### The effective electron mass of crystals with the zinc-blende structure: a search for a given value

Among 10 crystals with the zinc-blende structure, a crystal with an effective electron mass of 0.09 mₑ, within 0.01 mₑ, was sought. Candidates were calculated one after another with PBEsol in FLEUR.

Before the search, the minimum direct gap of every candidate was available from earlier work, and these values were tabulated as follows.

| candidate | minimum direct gap (eV) |
|---|---|
| AlP | 3.1 |
| CdTe | 0.6 |
| GaP | 1.8 |
| BeSe | 4.3 |
| ZnTe | 1.2 |
| ZnO | 0.6 |
| CdSe | 0.5 |
| ZnS | 2.1 |
| BN | 8.8 |
| ZnSe | 1.3 |

The choice was guided by earlier results for crystals with the zinc-blende structure, in which a larger minimum direct gap mostly went with a larger effective electron mass. The first candidate was GaP, whose effective electron mass came out as 0.32 mₑ. The value exceeded the target, and CdSe, whose minimum direct gap of 0.5 eV was smaller, was calculated next. It gave 0.05 mₑ. Since the result was too low, the next candidate was chosen with a larger minimum direct gap. This was ZnSe (1.3 eV), which gave 0.09 mₑ. This crystal therefore matched the target of 0.09 mₑ, and the search was complete after three runs.